To find the biaxial strain in the (001) plane at which the basal-plane Drude plasma energy of NaAlSi (P4/nmm) comes to 2.204 eV (within 0.020 eV), I did a series of PBEsol calculations with the unnamed plane-wave code. The setup allows runs at -2, -1, 0, +1 and +2 %, but not at any other setting.

Starting at +2 %, the calculation gave 2.657 eV. After the first result came back too high at an end of the range, the search could only go one way. 0 % was next in line and returned 2.430 eV.

A linear estimate from the last two runs gives about -2.0 %. Running at -2 %, the nearest setting available, gave 2.210 eV. That was close enough, so the search ended after three runs.